# Finding a crystal with a set maximum lasting d-shell moment among crystals of space group P-4m2

The task is to find, among 8 crystals of space group P-4m2, a crystal whose maximum lasting d-shell moment is 3.05 μB to within 0.10 μB. Each candidate is calculated separately using w2dynamics with PBEsol+DMFT. Before these calculations, the structures had been relaxed with PBEsol. The DMFT results are for the paramagnetic state at 600 K. I start from earlier calculations, which give the maximum instantaneous d-shell moment for every candidate:

| candidate | max. instantaneous moment of a d shell (μB) |
|---|---|
| CrPt2W5 | 2.2 |
| Ti2MnAl2FePt2 | 1.9 |
| In2Ni2SnSb | 0.9 |
| Mn3Pt | 3.3 |
| Mn4Co2SiGe | 3.1 |
| Ti2MnAl2FePd2 | 1.9 |
| Ti2MnAl2FeNi2 | 1.8 |
| Mn4Co2SiSn | 3.3 |

I used a trend from earlier results for crystals of space group P-4m2. Those with a larger maximum instantaneous d-shell moment mostly also have a larger maximum lasting d-shell moment. First I calculated Ti2MnAl2FeNi2, and the maximum lasting d-shell moment is 0.48 μB. The value is too low. So the next pick is Mn4Co2SiSn, whose maximum instantaneous d-shell moment is larger, at 3.3 μB. It gives 3.08 μB. With this result, I have found the crystal I was looking for, after two runs.